A crystal is sought among 9 crystals that contain aluminium whose band gap lies within 0.1 eV of 1.8 eV. The candidates are calculated in turn with TPSS, run in VASP. Structural relaxation preceded the calculations and was done with PBEsol.

The mean atomic mass of each candidate is already known and listed below.

```
candidate	mean atomic mass (u)
ScAlO3 (R32)	23.99
TaAl3 (I4/mmm)	65.47
LaLuAl2O6 (Fm-3m)	46.38
AlGa2SbP2 (I-4m2)	58.36
InAlSb2 (Pmc2_1)	96.33
AlIn3As4 (R3m)	83.89
AlInP2 (Pmc2_1)	50.94
Al4GaSb5 (R3m)	78.65
TaAlSe2O2 (Cmmm)	66.31
```

For crystals that contain aluminium, earlier results suggest that a higher mean atomic mass usually comes with a smaller band gap, so the choice follows that trend.

1. The search begins with LaLuAl2O6, and the result is 3.3 eV.
2. Since the value exceeds the target, we turn to a crystal with a higher mean atomic mass, TaAlSe2O2 (66.31 u). Its result is 0.0 eV.
3. From a linear estimate, the target corresponds to a mean atomic mass of roughly 55.44 u. We therefore calculate AlGa2SbP2, whose mean atomic mass of 58.36 u is nearest to this, and obtain 0.6 eV.
4. A straight line through the last two results puts the target at a mean atomic mass of about 42.46 u. Of the remaining candidates, AlInP2 comes nearest (50.94 u) and gives 1.6 eV.

In all, four runs were made, with 1.8 eV as the aim. The results and the guiding rule narrow the mean atomic mass of the wanted crystal to the range from 46.38 u to 50.94 u. No candidate still untried lies in this range, so the search closes without a match. The best result was AlInP2's, at 1.6 eV.